Among 12 tungsten-doped crystals that contain vanadium, one with a change in volume per atom of −1.77 % ± 0.20 % is sought. Each candidate is calculated in turn, using r2SCAN in VASP 6.6.1.

For each candidate, the distance to the site's neighbours is already available from earlier calculations. Values are listed below.

| candidate | crystal structure | defect | mean distance to neighbours (Å) |
|---|---|---|---|
| ZrHfV4 | F-43m | W-doped, cell of 24 atoms | 2.992 |
| LiV2O5 | Pnma | W-doped, cell of 32 atoms | 1.808 |
| VO2 | P4_2/mnm | W-doped, cell of 24 atoms | 1.921 |
| VRuCN | P3m1 | W-doped, cell of 32 atoms | 2.084 |
| HfVO4 | Pmn2_1 | W-doped, cell of 24 atoms | 1.936 |
| TaVO5 | Pnma | W-doped, cell of 28 atoms | 1.776 |
| BiVO4 | I4_1/amd | W-doped, cell of 36 atoms | 1.780 |
| VIr3 | Cu3Au type | W-doped, cell of 32 atoms | 2.716 |
| LaVO4 | I4_1/amd | W-doped, cell of 36 atoms | 1.787 |
| TiVSi4 | P2_1/m | W-doped, cell of 24 atoms | 2.657 |
| ZrV2 | cubic Laves | W-doped, cell of 24 atoms | 2.987 |
| V2CN | P4/mmm | W-doped, cell of 32 atoms | 2.104 |

Earlier results for tungsten-doped crystals that contain vanadium show that those with a larger distance to the site's neighbours mostly have a smaller change in volume per atom. This guides the choice of candidates. Starting with W-doped VO2, the calculation gives 3.37 %. Too high. Next is W-doped ZrHfV4, with the larger distance to the site's neighbours of 2.992 Å, giving −1.59 %. This crystal is the one sought. Search complete.